Which of 9 films with (10-10) faces that contain nickel comes to a work function of 3.70 eV, within 0.05 eV? Calculations with r2SCAN in VASP, made one candidate at a time, answer this.

The mean nearest-neighbour distance of each candidate is known from earlier calculations and is listed in the following table.

```
candidate       crystal structure    film  mean nearest-neighbour distance (Å)
TiGaNi(10-10)               P-62m   5.8 Å                               2.4633
NiS(10-10)              NiAs type   5.9 Å                               2.3007
NiCuSb2(10-10)              P-3m1  10.5 Å                               2.5287
ZrAlNi(10-10)               P-62m  11.8 Å                               2.5374
HfAlNi(10-10)               P-62m  17.7 Å                               2.5283
NiRuSi(10-10)               P-62m  17.3 Å                               2.3977
NiSe(10-10)             NiAs type  12.6 Å                               2.4522
HfNi2Sb(10-10)           P6_3/mmc   7.2 Å                               2.4250
NiAs(10-10)             NiAs type  12.5 Å                               2.3806
```

Among films with (10-10) faces that contain nickel, a larger mean nearest-neighbour distance has mostly gone with a smaller work function in earlier results. This guided the choice of candidates. I began with NiS(10-10), which gave 5.52 eV. As the result was above the target, the next candidate needed a larger mean nearest-neighbour distance. HfAlNi(10-10), with 2.5283 Å, gave 3.95 eV. The value was too high. ZrAlNi(10-10) has a larger mean nearest-neighbour distance (2.5374 Å) and gave 3.69 eV. That places the crystal within the tolerance, and the search among the candidates ended there.